### Screening films with (11-20) faces that contain sulfur for a given minimum direct gap

To find which of 14 films with (11-20) faces that contain sulfur has a minimum direct gap of 2.06 eV within 0.09 eV, we run r2SCAN calculations in the unnamed plane-wave code, one candidate at a time.

The mean nearest-neighbour distance of every candidate is already known from earlier calculations. The table below collects these values.

| candidate | crystal structure | film | mean nearest-neighbour distance (Å) |
|---|---|---|---|
| Zn7Al7Sb2P5S7(11-20) | – | 13 Å, Sb at the surface | 2.3126 |
| Mg2Zn2SeS3(11-20) | P3m1 | 3.9 Å | 2.3048 |
| KYS2(11-20) | R-3m | 8.1 Å | 2.7608 |
| In2S3(11-20) | R-3c | 6.6 Å | 2.5048 |
| Hg5Te2S3(11-20) | R3m | 6.6 Å | 2.5650 |
| Be4CdSe2S3(11-20) | R3m | 7.2 Å | 2.1165 |
| Ca6Pb4S5F10(11-20) | – | 10 Å, Pb at the surface | 2.3798 |
| SnPbTeS(11-20) | R3m | 8.8 Å | 2.7417 |
| Zn3Hg2S5(11-20) | R3m | 7.8 Å | 2.3364 |
| In4CdSb4S(11-20) | R3m | 4.5 Å | 2.6864 |
| MgZnSeS(11-20) | P3m1 | 10.1 Å | 2.3750 |
| Zn6Cd2TeS7(11-20) | – | 8 Å, Te at the surface | 2.3269 |
| ZnBe3Te2S2(11-20) | R3m | 3.8 Å | 2.1667 |
| Cd5SeS4(11-20) | R3m | 6.2 Å | 2.4990 |

Earlier results for films with (11-20) faces that contain sulfur show that those with a larger mean nearest-neighbour distance mostly have a smaller minimum direct gap, which helps guide the choice here.

The first candidate is Be4CdSe2S3(11-20), with a minimum direct gap of 3.15 eV. That is too high, so we turn to a crystal with a larger mean nearest-neighbour distance: MgZnSeS(11-20), whose mean nearest-neighbour distance is 2.3750 Å. It gives 3.08 eV. Too high, so a larger mean nearest-neighbour distance is called for. The next choice is Hg5Te2S3(11-20), at 2.5650 Å, and it yields 1.29 eV. A linear estimate from the last two results points to a mean nearest-neighbour distance near 2.4833 Å. The nearest remaining candidate is Cd5SeS4(11-20), at 2.4990 Å, which yields 2.09 eV. That settles it: this is the crystal the search set out to find.